This section looks for the strain along a shortest lattice vector under uniaxial stress that gives Pb2SeS (single layer) a mean nearest-neighbour distance of 2.7200 Å, allowing a tolerance of 0.0005 Å. The calculations were carried out with PBEsol in Quantum ESPRESSO 7.5. It should be said that runs could only be carried out at 0, +1, +2 and +4 %, and no intermediate settings were considered.

The first run, at 0 %, gives 2.7250 Å.
The first run used the setting at one end of the available range, and the value it gave was too high. This meant that only the settings on one side of it were left to try, so the next run used +1 %, which gave 2.7219 Å.
The last two runs, joined by a straight line, point to about +1.6 %. At +2 %, the closest setting to that, the value is 2.7197 Å.
This is within the tolerance, so the search ended here.